Problem: find the pressure for which the product of resistivity and mean free path of RhO2 (rutile) is 10.966 ×10⁻¹⁶ Ω m², within 0.002 ×10⁻¹⁶ Ω m². Method: calculations with PBEsol, carried out in Quantum ESPRESSO. Calculations can only be carried out at the following settings: 0, 1.5, 3 and 6 GPa.

The first run, at 0 GPa, gives 11.022 ×10⁻¹⁶ Ω m². Next comes 1.5 GPa, which gives 10.972 ×10⁻¹⁶ Ω m². It is chosen because the first run, made at the extreme setting, gave a value that was too high, so only settings on the opposite side are left to try. Since the last step helped but fell short, the next run goes further, to 3 GPa, and gives 10.961 ×10⁻¹⁶ Ω m². No setting meets the target. The target of 10.966 ×10⁻¹⁶ Ω m² falls between the results for 1.5 GPa and 3 GPa, two neighbouring settings, yet both miss it by more than the tolerance. The nearest result comes from 3 GPa, at 10.961 ×10⁻¹⁶ Ω m², and a straight line between the two gives roughly 2.3 GPa.